# Bulk modulus of AlB3N4 (P-4m2) as a function of biaxial strain in the (100) plane

We look for the biaxial strain in the (100) plane at which AlB3N4 (P-4m2) has a bulk modulus of 327.94 GPa. A deviation of up to 3.00 GPa is accepted. Each run is a PBEsol calculation with Quantum ESPRESSO. Runs can be done at -2.25, -1.5, -0.75 and 0 % and nowhere else. Any answer has to come from one of these settings.

Run 1 is at 0 % and gives 320.89 GPa. The opening run used one end of the settings. Its value is below what we want. Only the settings on one side can help now. With -1.5 %, the result is 352.66 GPa. The results at -1.5 % and 0 % bracket the target. We try -0.75 %, which lies in between. The result is 336.63 GPa. The target of 327.94 GPa lies between the results for -0.75 % and 0 %. These two settings are neighbours. Neither result falls within the tolerance. The nearest is 0 %, at 320.89 GPa. A linear estimate puts the matching setting at about -0.34 %.